## Screening crystals of space group P-3m1 that contain chlorine for a wanted density

Which of these 15 crystals of space group P-3m1 that contain chlorine has a density of 3.95 g/cm³, give or take 0.08 g/cm³? We go through them one by one, computing the density with PBE in VASP 6.6.1.

Each candidate's mean atomic mass is already available, as listed here:

| candidate | mean atomic mass (u) |
|---|---|
| Cs2Ca2Br3Cl3 | 69.20 |
| K3BrCl2 | 44.68 |
| Cs3BrCl2 | 91.59 |
| Rb3BrCl2 | 67.87 |
| RbAgCl2 | 66.06 |
| Na3ICl2 | 44.46 |
| Al2GaCl9 | 36.89 |
| Cs2ZrWCl6 | 75.36 |
| Cs4TaBiCl12 | 74.83 |
| K2NaCl3 | 34.59 |
| Cs2TiWCl6 | 71.02 |
| LiInTl2Cl6 | 74.32 |
| Rb2ZrWCl6 | 65.87 |
| Cs2CrAgCl6 | 63.84 |
| K2ZrWCl6 | 56.60 |

Earlier results for crystals of space group P-3m1 that contain chlorine show that a higher mean atomic mass mostly goes with a higher density, and we use that to pick the next candidate. The first candidate is Cs2Ca2Br3Cl3, with a density of 3.05 g/cm³. We're below the target, so we pick Cs3BrCl2, whose mean atomic mass of 91.59 u is higher. That gives 3.90 g/cm³. So this is the crystal we were looking for.